We ask at which biaxial strain in the (110) plane the minimum direct gap of Si (diamond) reaches 1.39 eV, within 0.02 eV, and answer this with SCC-DFTB calculations in DFTB+. Runs are available at -1.5, -0.75, 0, +0.75 and +1.5 % and at no other settings.

Our first calculation was done at 0 %. It yields 1.27 eV. Since the result is too low and one run alone does not show the direction, a second run followed at -1.5 %. It yields 1.40 eV. This is close enough to 1.39 eV to satisfy the tolerance, and the search stops at this point.